## Matching a target Young's modulus within crystals that contain lithium

We are looking for a crystal among 10 crystals that contain lithium with a Young's modulus of 83.96 GPa, give or take 4.00 GPa. Each candidate is calculated in turn with SevenNet-l3i5 in SevenNet. For each candidate, the formation energy is already known from earlier calculations:

| candidate | structure | formation energy (eV/atom) |
|---|---|---|
| NaLi2F3 | Immm | -2.862 |
| KLiTa2O6 | Fm-3m | -2.614 |
| LiTi2O3 | P-3m1 | -2.555 |
| CaLi2ZrS4 | Pc | -1.588 |
| NaLiCu2O4 | P-1 | -1.028 |
| Sr3LiTaO6 | R-3c | -2.829 |
| LiPtSi | half-Heusler | -0.590 |
| Li2TaNbS6 | R-3 | -0.936 |
| LiInSeS | I2_12_12_1 | -0.914 |
| Li2GaInO4 | C222_1 | -1.848 |

Among crystals that contain lithium, a higher formation energy has mostly gone together with a lower Young's modulus in earlier results, which helps guide the choice here. Our first calculation is for Li2TaNbS6. The result is 77.84 GPa. That is too low, so we pick a crystal with a lower formation energy next: NaLiCu2O4, whose formation energy is -1.028 eV/atom. It gives 81.35 GPa. This crystal meets the target of 83.96 GPa within the tolerance, and the search ends.